**Which pressure gives Zr2HfTiO8 (Pmm2) the required lattice parameter a**

We search for the pressure that brings the lattice parameter a of Zr2HfTiO8 (Pmm2) to 3.5318 Å within 0.0020 Å, using PBEsol in Quantum ESPRESSO 7.5. The setup permits calculations at 0, 3, 6 and 12 GPa and at no other settings.

The first run, at 0 GPa, gives 3.5444 Å.

The current result is too high, and pressure usually shortens the lattice parameters. The search therefore tries 3 GPa next and obtains 3.5311 Å. This lies within the tolerance around the target of 3.5318 Å, so the search stops after two runs.